## Searching crystals that contain germanium for a wanted minimum direct gap

Using mBJ in VASP, I compute the minimum direct gap of one candidate after another among 14 crystals that contain germanium until one is at 5.38 eV to within 0.20 eV. The crystal structures had been relaxed with PBEsol before these calculations.

Candidates with their mean atomic mass, known in advance:

<table>
<tr><th>candidate</th><th>structure</th><th>mean atomic mass (u)</th></tr>
<tr><td>Ge2BiSbSe5</td><td>Cm</td><td>96.76</td></tr>
<tr><td>Si5Ge2</td><td>Cm</td><td>40.81</td></tr>
<tr><td>SiGe2SnO8</td><td>Immm</td><td>35.00</td></tr>
<tr><td>TiGeO3</td><td>P4mm</td><td>33.70</td></tr>
<tr><td>ZrHfSiGeO8</td><td>I-4m2</td><td>41.54</td></tr>
<tr><td>GeCO4</td><td>P2_1</td><td>24.77</td></tr>
<tr><td>ZrHfTiGeO8</td><td>I-4</td><td>43.18</td></tr>
<tr><td>Sc2SiGeO7</td><td>Cm</td><td>27.51</td></tr>
<tr><td>Zn2GePbO6</td><td>R3</td><td>50.66</td></tr>
<tr><td>TiGe2O6</td><td>C2</td><td>32.12</td></tr>
<tr><td>SiGe</td><td>zinc blende</td><td>50.36</td></tr>
<tr><td>TiGe2SnO6</td><td>P4/mmm</td><td>40.78</td></tr>
<tr><td>Si3Ge3N8</td><td>P-6</td><td>29.59</td></tr>
<tr><td>HfTiGe2O8</td><td>I-42m</td><td>41.63</td></tr>
</table>

Among crystals that contain germanium, a higher mean atomic mass has mostly gone with a smaller minimum direct gap in earlier results, so I let that guide the choice.

1. I started with TiGeO3 and got 3.06 eV.
2. To bring the value up I chose GeCO4, whose mean atomic mass of 24.77 u is lower. Its result is 6.13 eV.
3. By a straight line through the last two points, the target lies at a mean atomic mass of about 26.95 u. Of the candidates left, Sc2SiGeO7 is closest with 27.51 u. It gives 5.97 eV.
4. Too high. I moved to TiGe2O6, whose mean atomic mass is higher (32.12 u), and got 5.44 eV.

Good enough: this crystal meets the target, and it took four runs.